This section determines the pressure for which H3C3S (P2_1/c) attains a density of 1.963 g/cm³, to within 0.020 g/cm³, using rVV10 calculations in VASP 6.6.1. Only the settings 0, 2, 4 and 6 GPa are available for the runs.

The initial run is made at 0 GPa and gives 1.699 g/cm³. Pressure raises the density, as is known from physics. With the current value too low, this fixes the side on which the next setting lies, and 2 GPa was therefore run. Its result was 1.849 g/cm³. By a linear estimate from the two most recent runs, the target lies at about 3.5 GPa. The calculation at the nearest available setting, 4 GPa, gives 1.951 g/cm³. With this result the target of 1.963 g/cm³ is met within the tolerance, and the search ends.